Target for this search: an in-plane stress of 2.3 GPa for Si2SnO6 (C222), within 0.2 GPa, set by choosing the biaxial strain in the (001) plane. The runs are done with rigid-ion Morse in LAMMPS. We can run the calculations at -2.4, -1.2, +1.2 and +2.4 %, and at no other settings.

The search begins at +1.2 %, which gives 1.1 GPa.

The value so far is too low. Because more stretching needs more tensile stress, the next run uses +2.4 %, which gives 2.2 GPa. With this result inside the tolerance, no further runs are needed.